At which share of Hg replaced by Cd does ZnHgS2 (Cm) have a density of 4.834 g/cm³? Tolerance 0.080 g/cm³. Runs use PET-OMat-S in UPET. We can compute at 0, 33.3, 66.7 and 100 % and at no other settings.

Started at 0 %. Result: 5.876 g/cm³.

The first run used the setting at one end of the range. Its value was too high. Only settings on one side are left, so 66.7 % is next. It gives 4.875 g/cm³. This meets the target of 4.834 g/cm³. Done after two runs.